### Finding the strain along [0001] under uniaxial stress that gives Al2InSb3 (P3m1) a chosen band gap

We want to find the strain along [0001] under uniaxial stress at which Al2InSb3 (P3m1) has a band gap of 0.545 eV, give or take 0.006 eV. To find it, we run LDA calculations in ABINIT. For the geometry, we relied on structures that had already been relaxed with PBEsol. The available settings are limited to -0.5, 0, +0.5 and +1 %.

At 0 %, the first calculation yields 0.513 eV. That is too low, and a single run doesn't tell us which way to go, so a second run is made at +1 %. It gives 0.434 eV. Drawing a straight line through the last two results, we expect the target near −0.41 %. We take the closest available setting, −0.5 %, and get 0.547 eV. That is within the tolerance, so the search ends here.